Calculations with r2SCAN in VASP 6.6.1 show at which pressure the mean nearest-neighbour distance of KOs2S6 (Fd-3m) comes to 2.3945 Å, within 0.0030 Å. The available settings are 0, 2, 4 and 8 GPa. No others can be used.

The first run, at 0 GPa, gives 2.4595 Å. A value that is too high calls for a change of setting. Since pressure usually brings the atoms closer together, the change went toward 2 GPa. This gave 2.4397 Å. A linear estimate from the last two runs points to about 6.6 GPa. We run the closest setting, 8 GPa, and get 2.3944 Å. The result lies within the tolerance. No further runs are needed.